# Screening films that contain nickel by maximum atomic spin moment

Among 9 films that contain nickel, which one has a maximum atomic spin moment of 2.18 μB, to within 0.10 μB? Each candidate is calculated in turn with LDA (VWN), using FLEUR. Structural relaxation was done beforehand, with PBE.

From previous calculations we already know the density of states near the Fermi level of each candidate. These values are collected in the following table.

| candidate | crystal structure | film | DOS within 0.2 eV of the Fermi level (states/eV per atom) |
|---|---|---|---|
| NiPdIr(0001) | – | 13 Å, Pd at the surface | 1.50 |
| Co5Ni2(111) | – | 14 Å, Ni at the surface | 1.29 |
| NiRhIr(0001) | – | 13 Å, Rh at the surface | 1.71 |
| Fe2NiRu(110) | P4/mmm | 8.4 Å | 1.62 |
| NiPt(110) | P4/mmm | 5.8 Å | 1.88 |
| VCrNi4(010) | – | 7 Å, Cr at the surface | 1.40 |
| FeNi3(111) | – | 10 Å, Ni at the surface | 0.93 |
| NiIr2(0001) | – | 13 Å, Ir at the surface | 1.67 |
| Fe5Ni9Pd6(111) | – | 10 Å, Pd at the surface | 0.85 |

For films that contain nickel, previous calculations suggest that as the density of states near the Fermi level rises, the maximum atomic spin moment tends to fall. We choose the next candidate on that basis. Our first candidate, FeNi3(111), gives 2.91 μB. The value lies above the target, and the next choice is therefore VCrNi4(010), with a higher density of states near the Fermi level of 1.40 states/eV per atom. Its result is 2.19 μB. That matches the target of 2.18 μB within the tolerance, and the search is complete after two runs.